**Which of the crystals that contain sulfur has the wanted density**

Let us find, among 12 crystals that contain sulfur, one whose density is 2.78 g/cm³ within 0.20 g/cm³. We calculate the candidates one by one with SCAN in GPAW.

We already know the mean atomic mass of every candidate, as listed below.

```json
[
  {"candidate": "Li3NbS4 (P-43m)", "mean atomic mass (u)": 30},
  {"candidate": "NaGaS2 (I-42d)", "mean atomic mass (u)": 39},
  {"candidate": "ZnS (wurtzite)", "mean atomic mass (u)": 49},
  {"candidate": "Mg5Zn3TeSeS6 (Cm)", "mean atomic mass (u)": 45},
  {"candidate": "Au2GeS3 (Imm2)", "mean atomic mass (u)": 94},
  {"candidate": "HgS (zinc blende)", "mean atomic mass (u)": 116},
  {"candidate": "Mg2SeS (P-4m2)", "mean atomic mass (u)": 40},
  {"candidate": "LiS (P-62m)", "mean atomic mass (u)": 20},
  {"candidate": "InCdPS (R3m)", "mean atomic mass (u)": 73},
  {"candidate": "GaCuS2 (I-42d)", "mean atomic mass (u)": 49},
  {"candidate": "PbS (rock salt)", "mean atomic mass (u)": 120},
  {"candidate": "Zn4Te2SeS (P-42m)", "mean atomic mass (u)": 78}
]
```

Earlier results for crystals that contain sulfur show that those with a higher mean atomic mass mostly have a higher density. We use this to guide the choice.

First up is Zn4Te2SeS, with a result of 5.36 g/cm³. Too high a result points to a lower mean atomic mass, and NaGaS2, at 39 u, is calculated next, yielding 2.85 g/cm³. That matches the target of 2.78 g/cm³, so the search ends with this crystal.